The aim is to find the pressure at which the minimum direct gap of Mg2AlTlCl8 (Cmmm) reaches 2.621 eV, within 0.002 eV. Calculations with PBE+D3 in CP2K 2026.2 answer this. Each crystal structure had first been relaxed using PBEsol. Runs could be carried out at 0, 0.5, 1, 1.5 and 2 GPa and at no other setting.

The first run, at 0.5 GPa, gives 2.631 eV.

The value exceeds the target. A second setting, 1.5 GPa, is tried to see how the result responds. It gives 2.621 eV. With this result, the target of 2.621 eV is met within the tolerance. The search is complete.